Looking for an elastic constant C12 of 136 GPa within 4 GPa among 8 crystals that contain cobalt, calculating one candidate at a time with rev-vdW-DF2 in VASP. Each candidate's volume per atom is known from previous calculations and listed below.

```
candidate  structure  volume per atom (Å³)
CoRu2Sn      Heusler                 14.50
FeCoTe2        P-4m2                 21.33
CoGe           P2_13                 12.37
CoBr2      CdI2 type                 23.71
CoCl2           R-3m                 19.94
CoCl2      CdI2 type                 19.86
AlCo       CsCl type                 11.40
CoI2       CdI2 type                 26.70
```

For crystals that contain cobalt, past results show volume per atom and elastic constant C12 mostly moving in opposite directions: a larger volume per atom, a lower elastic constant C12. That steers the search.

Run 1 is CoBr2, and the elastic constant C12 comes out as 25 GPa.

Too low, so we chose CoGe, with a smaller volume per atom of 12.37 Å³. It gives 120 GPa.

Below target. Next is AlCo, with a smaller volume per atom (11.40 Å³). Result: 134 GPa.

This is the crystal we were looking for, found after three runs.